The target is a volume per atom of 32.410 Å³, within 0.900 Å³. There are 9 crystals of space group Pm-3m to choose from. Candidates are calculated one by one, using PBEsol in the unnamed code. No calculation is needed for the mean atomic mass. It is known for every candidate, as listed.

```
candidate  mean atomic mass (u)
ZrHf3N4                   85.34
Ti3NbN4                   36.57
CaB6                      14.99
CdPb3Te4                 155.55
Cd8CuPt3                 129.01
Mn3AlC                    40.76
Ti3SnC                    54.86
YGa6                      72.46
Ca3GeAs                   53.56
```

Earlier results for crystals of space group Pm-3m show a trend. Those with a higher mean atomic mass mostly have a larger volume per atom. This guides the choice.

The first calculation is for Mn3AlC. It gives a volume per atom of 10.613 Å³. The value falls short. So the search moves to a higher mean atomic mass. Next is Cd8CuPt3, with 129.01 u. It yields 20.737 Å³. That is too low. So the next crystal should have a higher mean atomic mass. The choice is CdPb3Te4, with a mean atomic mass of 155.55 u. It gives 31.851 Å³. This crystal meets the target of 32.410 Å³. The search is complete.